The task is to find the biaxial strain in the (11-20) plane at which NbSi2C3 (P3m1) has a volume per atom of 11.23 Å³, to within 0.03 Å³. Each run uses LDA in VASP. Runs can only be done at -3.6, -2.4, -1.2 and 0 %. Nothing in between is available.

We start at 0 % and obtain 11.41 Å³. So far the result is too high. It is known that stretching a crystal usually gives it more volume. This points to -2.4 % as the next setting, and it gives 11.03 Å³. A straight line through the two latest runs crosses the target at about -1.1 %. The run at -1.2 %, nearest to this, gives 11.21 Å³. The target of 11.23 Å³ is met within the tolerance, and the search finishes after three runs.